An effective electron mass of 0.526 mₑ, with a tolerance of 0.010 mₑ, is to be found among 8 crystals that contain aluminium. Each candidate is calculated separately with optB88-vdW in SIESTA 5.4.2. Prior to these calculations, the geometries were relaxed using another method, PBEsol.

Values of minimum direct gap known from earlier calculations are listed below for each candidate:

| candidate | structure | minimum direct gap (eV) |
|---|---|---|
| AlGa4As4P | R3m | 0.9 |
| AlInAs2 | P3m1 | 0.5 |
| Ba4AlGa3Si4H4 | P3m1 | 1.1 |
| AlIn4N5 | R-3m | 0.7 |
| Al6InSb5As2 | Imm2 | 0.9 |
| La2YAl3O9 | Cmmm | 3.6 |
| AlGa2In2P5 | Imm2 | 1.3 |
| Al4As3P | R3m | 2.2 |

Among crystals that contain aluminium, minimum direct gap and effective electron mass mostly rise together according to earlier results. This trend was used to pick the next candidate.

1. A first calculation for Al6InSb5As2 yields 0.113 mₑ.
2. As the result is below the target, Al4As3P was chosen next for its larger minimum direct gap (2.2 eV). This gives 0.328 mₑ.
3. A straight line through the last two results puts the target at a minimum direct gap of about 3.4 eV. Of the remaining candidates, La2YAl3O9 comes nearest (3.6 eV), and it gives 0.532 mₑ.

The search therefore stops here, since this is the crystal that was sought.